The question addressed here is at which biaxial strain in the (001) plane the Fermi velocity of AlRu (CsCl type) reaches 5.74 ×10⁵ m/s, within 0.01 ×10⁵ m/s, and calculations with PySCF at the LDA level are used to answer it. The crystal structures used here had previously been relaxed with PBEsol. Calculations are available only at -2, -1, 0, +1 and +2 %, so the answer has to be drawn from these settings.

The first run, at 0 %, gives 5.69 ×10⁵ m/s. This value is too low, and since a single run cannot show which direction to take, a second run is made at +2 %, giving 5.57 ×10⁵ m/s. The last two results, joined by a straight line, point to a setting of about -0.8 %. The nearest one, -1 %, gives 5.74 ×10⁵ m/s. This lies within the tolerance, and the search ended there.

For reference, the table below lists every run discussed so far, arranged in the sequence in which it was performed.

| strain (%) | mean Fermi velocity (×10⁵ m/s) |
|---|---|
| 0 | 5.69 |
| 2 | 5.57 |
| -1 | 5.74 |